# Screening point defects in crystals that contain sulfur by change in volume per atom

Among 15 point defects in crystals that contain sulfur, we look for a change in volume per atom of 3.87 % within 0.30 %, computing each candidate with r2SCAN+SOC in the unnamed plane-wave code.

The table below lists the distance to the site's neighbours of each candidate from earlier calculations.

| candidate | crystal structure | defect | mean distance to neighbours (Å) |
|---|---|---|---|
| PtS | P4_2/mmc | Li-doped, cell of 32 atoms | 2.3798 |
| Cu2HgGeS4 | Pmn2_1 | Ga-doped, cell of 32 atoms | 2.2819 |
| NaLuS2 | R-3m | K-doped, cell of 28 atoms | 2.9873 |
| ZnAlPS | R3m | B-doped, cell of 64 atoms | 2.0341 |
| CuSbS2 | Pnma | C-doped, cell of 32 atoms | 2.0256 |
| BeAg2SiS4 | I-4 | B-doped, cell of 40 atoms | 1.9451 |
| NbS | NiAs type | Sb-doped, cell of 48 atoms | 2.6604 |
| NbCu3S4 | P-43m | Ti-doped, cell of 32 atoms | 2.2700 |
| Ir3S8 | R-3 | Cl-doped, cell of 33 atoms | 2.5032 |
| InS | Pnnm | Al-doped, cell of 32 atoms | 2.7073 |
| AuPS4 | I-4 | Hg-doped, cell of 24 atoms | 2.5463 |
| HgS | zinc blende | 12.5% Cl | 2.8688 |
| CdCu2GeS4 | Pmn2_1 | Ga-doped, cell of 32 atoms | 2.2786 |
| CuInS2 | I-42d | 25% Ga | 2.3205 |
| CdHgTeS | P-4m2 | 25% Ga | 2.4994 |

Among point defects in crystals that contain sulfur, a larger distance to the site's neighbours mostly goes with a larger change in volume per atom, according to earlier results. We use this to pick the next candidate. The search opens with Ga-doped CdCu2GeS4. Its change in volume per atom is 0.09 %. Since the result is too low, we go to a larger distance to the site's neighbours: Sb-doped NbS, at 2.6604 Å, gives 1.87 %. Too low. Next comes HgS with 12.5% Cl, with a larger distance to the site's neighbours of 2.8688 Å. We obtain 3.88 %. We accept HgS with 12.5% Cl, which gives 3.88 % and thus meets the target after three runs.